To find the strain along [100] under uniaxial stress that brings the volume per atom of Ni3PdSiGe3 (Pm) to 13.288 Å³ (within 0.003 Å³), a series of LDA calculations was run in VASP 6.6.1. Runs are available only at 0, +1.2, +2.4 and +3.6 %.

The first run, at 0 %, gives 13.207 Å³. At this stage the value is too low. Given that stretching a crystal usually gives it more volume, +1.2 % is the setting to try. It returns 13.252 Å³. On a linear estimate the target lies at about +2.2 %. Running at the nearest available setting, +2.4 %, yields 13.282 Å³. The trend is right but the step was too small, so +3.6 % was tried next, giving 13.290 Å³. That is within tolerance of the target, so the search stops here. An exact value of 13.288 Å³ would correspond to roughly +3.30 %, interpolated between runs.